Lithium vacancies with a target defect formation energy: a computational search

A crystal with a defect formation energy of 4.0 eV within 0.1 eV is sought among 15 lithium vacancies. The calculations, performed one candidate at a time, employ MACE-MPA-0 in MACE 0.3.16.

The outward shift of the neighbours of each candidate, known from earlier calculations, is listed below.

```
candidate,crystal structure,defect,mean outward shift of neighbours (Å)
NaLiAg2O2,C2/c,"Li vacancy, cell of 23 atoms",0.314
LiGa2Pd,Heusler,"Li vacancy, cell of 31 atoms",-0.118
CaLiSb,P4/nmm,"Li vacancy, +1% biaxial strain in the (001) plane, cell of 23 atoms",0.016
Li3Mg3Hg2,P-6m2,"Li vacancy, cell of 23 atoms",-0.031
Li2ZrN2,P-3m1,"Li vacancy, cell of 44 atoms",-0.076
CaLiP,P-62m,"Li vacancy, cell of 26 atoms",-0.009
LiAuO,Cmme,"Li vacancy, cell of 23 atoms",0.074
RbLi6BiO6,R-3m,"Li vacancy, cell of 27 atoms",0.142
LiGa4Ru,P4/mmm,"Li vacancy, cell of 23 atoms",-0.058
Li2NbBiO6,R3,"Li vacancy (site 2 of 2), cell of 39 atoms",0.107
Li2MgPb,Heusler,"Li vacancy, cell of 31 atoms",-0.157
SrLi4,P6_3/mmc,"Li vacancy (next to 12 Li), cell of 29 atoms",-0.082
Li5TaO5,C2/m,"Li vacancy (site 1 of 3), cell of 32 atoms",0.106
LiGaS2,R3m,"Li vacancy, cell of 27 atoms",-0.133
Li2SnN2,P-3m1,"Li vacancy, cell of 44 atoms",-0.074
```

For lithium vacancies, prior data suggest that the outward shift of the neighbours and the defect formation energy rise together: a larger outward shift of the neighbours mostly coincides with a higher defect formation energy. This relation is used to guide the search.

We begin with the Li vacancy in Li2MgPb, for which the defect formation energy comes out as 0.7 eV. With the result too low, the Li vacancy in Li2NbBiO6 is selected for its larger outward shift of the neighbours (0.107 Å). Its calculated value is 4.5 eV. A linear estimate from the two most recent results suggests an outward shift of the neighbours of approximately 0.072 Å. The nearest remaining candidate is the Li vacancy in LiAuO, with 0.074 Å, which yields 2.6 eV. Drawing a straight line through the last two points, the target corresponds to an outward shift of the neighbours near 0.098 Å. Of those left, the Li vacancy in Li5TaO5 is closest at 0.106 Å, and its result is 3.6 eV. We report a negative outcome for this search. The available results, together with the rule used to guide it, place the outward shift of the neighbours of the wanted crystal between 0.106 Å and 0.107 Å. No candidate that remains untested falls in this window. Among the crystals evaluated, the Li vacancy in Li5TaO5 came closest, with 3.6 eV.